We look for the biaxial strain in the (100) plane at which the in-plane stress of Sr2PdO3 (Immm) reaches −3.828 GPa within 0.400 GPa, and answer this with MACE-MPA-0 calculations in MACE. Calculations are possible at -1.5, -0.75, +0.75 and +1.5 % and at no intermediate or further settings.

Our first run uses +0.75 % and returns 1.816 GPa. The current result is too high. It is known that more stretching needs more tensile stress. The search accordingly steps to −0.75 %, where the value becomes −1.913 GPa.

From a linear estimate through the last two runs, the target lies at about −1.52 %. The closest setting we can use is −1.5 %, which gives −3.924 GPa. This lies within the tolerance of the target, so the search ends.